Calculations with MACE, using MACE-MPA-0, are employed to determine the pressure at which the mean nearest-neighbour distance of RbLuAsI (R3m) equals 3.04 Å to within 0.01 Å. Calculations are, however, available only at 0, 1, 2 and 4 GPa, so the answer must be drawn from these settings alone.

The first run, at 0 GPa, gives 3.06 Å. It is known that pressure usually brings the atoms closer together. As the result obtained so far is too high, the search moves accordingly to 1 GPa, where the value is 3.04 Å. This agrees with the target of 3.04 Å to within the tolerance, and the search ends after two runs.